Searching over the biaxial strain in the (10-10) plane for a target volume per atom in Si3GeSnC3 (P3m1)

At what biaxial strain in the (10-10) plane does the volume per atom of Si3GeSnC3 (P3m1) reach 14.13 Å³, to within 0.02 Å³? We answer this with calculations using GFN1-xTB in tblite. The set of available settings is limited to -0.75, 0, +0.75 and +1.5 %.

Starting at 0 %, we obtain 13.99 Å³.

The value so far is too low. Since stretching a crystal usually gives it more volume, the next setting should be +1.5 %, which gives 14.28 Å³.

A straight line through the last two runs reaches the target at about +0.72 %. The nearest available setting is +0.75 %, which gives 14.13 Å³.

The target of 14.13 Å³ is met within the tolerance, and the search ends here.